Which strain along [001] under uniaxial stress gives MgZnSi2N4 (P2_1) a density of 3.941 g/cm³? A deviation of up to 0.004 g/cm³ is accepted. The density is calculated with PBE in VASP 6.6.1. The available settings are -4.5, -3, -1.5 and 0 %. No others can be computed.

The first setting tried is 0 %. It yields 3.916 g/cm³. Current value: too low. Because stretching a crystal usually lowers its density, we move to -1.5 %. Result: 3.943 g/cm³. The target is 3.941 g/cm³, and this result lies within the tolerance. We stop here.